The aim was to find the biaxial strain in the (001) plane for which the in-plane stress of Cu3AuSn4 (C2) equals -0.512 GPa within 0.100 GPa. All runs used PET-MAD-S 1.6 in UPET. Calculations are available only at the following settings: -1, -0.5, +0.5 and +1 %.

The search started at -1 % with a result of -1.066 GPa. Because more stretching needs more tensile stress, a value that is too low indicates on which side the target lies. The next run was therefore made at +0.5 % and yielded 0.570 GPa. A linear estimate from the last two results places the target near -0.49 %. At the closest available setting, -0.5 %, we obtain -0.512 GPa. The tolerance is thus satisfied, and the search terminates after three runs.

The complete set of runs is given in the following table, ordered as they were performed.

```
strain (%)  in-plane stress (GPa)
-1                         -1.066
0.5                         0.570
-0.5                       -0.512
```